The question was which of 10 films that contain tellurium has an electron affinity of 3.791 eV, within 0.020 eV. The electron affinity had to be calculated with PBEsol in Quantum ESPRESSO 7.5 for one candidate at a time. The following table gives the band gap of the candidates, taken from earlier calculations.

\begin{tabular}{lrrr}
\hline
candidate & crystal structure & film & band gap (eV) \\
\hline
HgZnTe2(11-20) & R3m & 6.7 Å & 1.06 \\
ZnHg2Te2S(010) & Imm2 & 4.4 Å & 1.00 \\
Ge3SnTe4(010) & Cm & 8.4 Å & 0.44 \\
Zn2Cd2TeSe3(010) & Cm & 8.4 Å & 1.59 \\
Pb3TeSeS(100) & I4mm & 4.4 Å & 1.32 \\
BiSbTe2S(010) & Pm & 10.5 Å & 0.53 \\
Pb5Te2Se2S(010) & R3m & 8.8 Å & 0.98 \\
AgBiTeO(100) & P4/nmm & 4.1 Å & 0.43 \\
ZnCdTe2(110) & I-42d & 8.9 Å & 1.60 \\
Sb4Te3Se3(010) & C2/m & 4.1 Å & 1.29 \\
\hline
\end{tabular}

Earlier results for films that contain tellurium show that those with a larger band gap mostly have a smaller electron affinity. I used this to guide the choice of candidates. The first calculation, for ZnCdTe2(110), gave 3.642 eV. That is too low, so I took a crystal with a smaller band gap next: Pb3TeSeS(100), with a band gap of 1.32 eV. It gave 3.555 eV. With Pb3TeSeS(100) the result moved the wrong way, contrary to expectation from the band gap. Other factors evidently play a part, and I carried on with the search. To bring the value up, the next crystal needed a smaller band gap. I took Pb5Te2Se2S(010), with 0.98 eV, and the result was 3.786 eV. The search can stop here, as this crystal matches the target value, 3.791 eV.